**Selecting a crystal by maximum zone-centre phonon frequency without LO shift from a set of crystals that contain silicon**

In this exercise we search among 11 crystals that contain silicon for one whose maximum zone-centre phonon frequency without LO shift is 1067.76 cm⁻¹ within 20.00 cm⁻¹. Each candidate is calculated in turn with SevenNet-0 in SevenNet.

The mean atomic mass is already known for every candidate and is listed in the table below.

| candidate | mean atomic mass (u) |
|---|---|
| CaLi4CdSi2 (R-3m) | 29.55 |
| MgSiN2 (R3m) | 20.10 |
| TiTaSiC (R3m) | 67.23 |
| HfSi2SnO8 (I-4) | 40.11 |
| TaSi7C8 (R3m) | 29.60 |
| Mg4SiGeO8 (P3m1) | 23.28 |
| HfTiNb2Si8 (P2) | 53.07 |
| PdPt3Si4 (Pm) | 100.50 |
| SiGeO4 (I-4m2) | 27.45 |
| W2Si3Ge (C2/m) | 87.43 |
| TiNbSi2Ge2 (C2) | 57.03 |

Earlier results for crystals that contain silicon show that mean atomic mass and maximum zone-centre phonon frequency without LO shift mostly move in opposite directions, so that a higher mean atomic mass tends to go with a smaller value of maximum zone-centre phonon frequency without LO shift. We use this to guide the choice among the candidates.

Beginning with TaSi7C8, we find 826.16 cm⁻¹. That falls short, so we pick a candidate with a lower mean atomic mass, namely MgSiN2 (20.10 u), which yields 1069.34 cm⁻¹. This crystal is therefore the one we were looking for.